This search looks for the biaxial strain in the (0001) plane that gives HfS2 (CdI2 type) a minimum direct gap of 1.53 eV, within 0.02 eV. Each run is a calculation with LDA in SIESTA. Runs were possible at a fixed set of values, namely -3, -2, -1 and 0 %.

A first run at -1 % returns 1.47 eV.

The result lies below the target. A second run, at 0 %, is needed to find the direction. It yields 1.54 eV. That counts as a match for 1.53 eV. The search stops after two runs.